Target: a Fermi velocity of 5.6 ×10⁵ m/s, within 0.2 ×10⁵ m/s, among 11 crystals of space group P4mm. Each candidate is calculated in turn using r2SCAN in GPAW. The geometries used were relaxed with PBEsol in advance. Each candidate's mean atomic mass is known in advance:

| candidate | mean atomic mass (u) |
|---|---|
| AlGaNiRu | 64 |
| CoNiSiGe | 55 |
| TaNbW2 | 160 |
| Ti2AlCu | 47 |
| PtIrSiGe | 122 |
| Ti2CuRu | 65 |
| NbW2Mo | 139 |
| TiAlCoRh | 59 |
| Ti2CoCu | 55 |
| TiVMnRu | 64 |
| NiPdSi2 | 55 |

In crystals of space group P4mm, as earlier results show, a higher Fermi velocity mostly accompanies a higher mean atomic mass. The search uses this as a guide. First comes Ti2CuRu. Its Fermi velocity is 2.9 ×10⁵ m/s. That is too low. The next candidate has a higher mean atomic mass: NbW2Mo (139 u), which gives 7.8 ×10⁵ m/s. That is too high. The next candidate has a lower mean atomic mass: PtIrSiGe (122 u), which gives 5.7 ×10⁵ m/s. The search ends with this crystal, which meets the target after three runs.